Here I looked for the pressure that gives Al5BP3N3 (Cm) a lattice parameter b of 3.3701 Å, allowing a deviation of 0.0200 Å. All runs used PBEsol in VASP 6.6.1. One thing to be aware of is that the setting cannot be varied freely. Runs are possible at 0, 3, 6 and 12 GPa and at no other values.

Starting at 6 GPa, the value is 3.2896 Å. The current result is too low, and pressure usually shortens the lattice parameters. Putting those two together, the next setting to try was 3 GPa. It gave 3.3280 Å. Drawing a straight line through the last two results puts the target at roughly -0.3 GPa. The closest setting I could use is 0 GPa, and it gives 3.3683 Å. This result is within the tolerance, which ends the search.